# Biaxial strain in the (0001) plane as a control on the volume per atom of Mo2Se3S (P-6m2)

This search looks for the biaxial strain in the (0001) plane that brings the volume per atom of Mo2Se3S (P-6m2) to 19.93 Å³ within 0.05 Å³. All runs use PET-MAD-S 1.6+D3(BJ) in UPET. Runs are possible at -1.5, -0.75, 0, +0.75 and +1.5 % only, so the answer has to be one of these settings.

A first run is made at +0.75 % and gives 20.18 Å³. So far the result is too high, and because stretching a crystal usually gives it more volume, the search moves to 0 %. There the calculation gives 19.94 Å³. With this value inside the tolerance, the search stops after two runs.